The question is at which share of Sn replaced by Pb the volume per atom of Si3Ge2Sn3C4 (Cm) reaches 17.1 Å³, within 0.1 Å³. Calculations with PBEsol in VASP are used to answer it. No settings other than 0, 33.3, 66.7 and 100 % can be run.

The first setting tried is 0 %. It gives 16.4 Å³.

The opening run, at an outermost setting, returned a value below the target. All remaining candidates lie on one side of it. The search continues with 66.7 %, which gives 17.1 Å³. This meets the target of 17.1 Å³ within the tolerance. Two runs were needed in total.